Search for a target density among crystals that contain titanium

Target: a density of 5.050 g/cm³ (tolerance 0.070 g/cm³) among 11 crystals that contain titanium. I run PBE in Quantum ESPRESSO on one candidate after another.

Known mean atomic mass of each candidate:

```
candidate	mean atomic mass (u)
BaTiAl2O6 (R32)	33.5
Ti3NbO8 (C2/m)	30.4
Li3Ti2SbO6 (C2/m)	27.9
Ti2ZnCdSe2C2 (Pmm2)	56.9
BaTiO3 (cubic perovskite)	46.6
TiC (rock salt)	29.9
Ti2CdN2 (P4mm)	47.2
TiFe2O5 (Cmcm)	29.9
TiPt3Si3Ge (Pm)	98.7
Ti2SN2 (Cmc2_1)	31.2
Ti2CN (P-6m2)	30.4
```

For crystals that contain titanium, earlier results suggest that the density is mostly higher where the mean atomic mass is higher. I pick candidates on that basis. Run 1 is Ti2CN, giving 4.341 g/cm³. Too low, so next a crystal with a higher mean atomic mass: BaTiAl2O6, at 33.5 u. It gives 4.973 g/cm³. The result is too low. Next is Ti2CdN2, with a mean atomic mass of 47.2 u, which is higher. It gives 4.719 g/cm³. For Ti2CdN2 the value went the wrong way despite its mean atomic mass, so the rule of thumb does not hold every time. The search continues. Since the value is too low, I pick Ti2ZnCdSe2C2, whose mean atomic mass is higher at 56.9 u. Result: 5.011 g/cm³. That is the one. I stop here.